# Which of the crystals that contain niobium has the wanted formation energy

Which of 10 crystals that contain niobium has a formation energy of -0.7781 eV/atom, within 0.0500 eV/atom? The formation energy is calculated with PET-OMAD-S in UPET 0.3.1, one candidate at a time.

Previous calculations provide the mean nearest-neighbour distance of each candidate. They are listed in the table below.

\begin{tabular}{lrr}
\hline
candidate & structure & mean nearest-neighbour distance (Å) \\
\hline
HfNb2C3 & C2/m & 2.23 \\
Nb2Cd3Sb2P2 & Cmm2 & 2.52 \\
NbReSi4 & C2/m & 2.62 \\
NbMo2 & I4/mmm & 2.73 \\
HfNb3N4 & P-6m2 & 2.20 \\
Hf2Nb2CN3 & P4mm & 2.17 \\
Nb4CN4 & I4/m & 2.11 \\
Sc2TaNbN4 & P-6m2 & 2.19 \\
Nb2VN3 & P-62m & 2.12 \\
Nb3InN4 & Pm-3m & 2.23 \\
\hline
\end{tabular}

To choose among the candidates, we use what earlier results for crystals that contain niobium show: a larger mean nearest-neighbour distance mostly comes with a higher formation energy.

The first candidate is NbReSi4, with a formation energy of -0.5121 eV/atom. Because this is too high, we try Nb2Cd3Sb2P2, which has a smaller mean nearest-neighbour distance (2.52 Å), and obtain 0.0511 eV/atom. This is a step in the wrong direction. For Nb2Cd3Sb2P2 the mean nearest-neighbour distance did not predict the result well, which shows that other factors matter too. The search goes on. Since the result lies above the target, we turn to a crystal with a smaller mean nearest-neighbour distance. This is HfNb3N4, at 2.20 Å, and it gives -1.4688 eV/atom. Since the result lies below the target, we turn to a crystal with a larger mean nearest-neighbour distance. This is HfNb2C3, at 2.23 Å, and it gives -0.7872 eV/atom. With this result the search is complete, and this is the crystal that was looked for.